# Which of the crystals of space group P-4m2 that contain sulfur has the wanted formation energy

One of 10 crystals of space group P-4m2 that contain sulfur is to be found whose formation energy is -0.754 eV/atom, to within 0.040 eV/atom. MACE-MPA-0 calculations in MACE 0.3.16 treat one candidate at a time.

Each candidate's volume per atom, as found in earlier calculations, is given in the table.

```
candidate	volume per atom (Å³)
Zn3CdTe2S2	26.21
HfTiS4	19.21
ZnHgTeS	28.15
Cu2SO	13.95
TlCuS2	22.93
Zr2HfSiS8	20.55
HgPbS2	31.60
Hf3SnS8	21.16
La2MoSbS2	24.93
Hg2SeS	29.08
```

Guide: among crystals of space group P-4m2 that contain sulfur, earlier results link a larger volume per atom with a higher formation energy in most cases.

Hg2SeS is calculated first and gives -0.174 eV/atom. Too high, so next a crystal with a smaller volume per atom: Hf3SnS8, at 21.16 Å³. It gives -1.029 eV/atom. Drawing a straight line through the last two results gives a volume per atom of about 23.71 Å³. The closest remaining crystal is TlCuS2, at 22.93 Å³, with -0.225 eV/atom. After three runs, the search ends without a match. The results so far and the rule that guided the search put the wanted volume per atom between 21.16 Å³ and 22.93 Å³, but no untried candidate falls in that range. The closest result was that of Hf3SnS8, at -1.029 eV/atom.